The biaxial strain in the (0001) plane at which the density of ScGe2BiTe5 (P3m1) reaches 6.52 g/cm³, within 0.01 g/cm³, was determined from rev-vdW-DF2 calculations performed with VASP. The search is limited to the values -3, -2, -1 and 0 %, at which calculations can be performed.

At 0 %, a value of 6.44 g/cm³ was obtained. The value obtained so far was too low. Since stretching a crystal usually lowers its density, the search moved to -2 %, which gave 6.60 g/cm³.

A straight line through the last two runs reaches the target at about -1.0 %. The nearest available setting, -1 %, gave 6.52 g/cm³. With this value, the target is reproduced within the tolerance, and the search was terminated.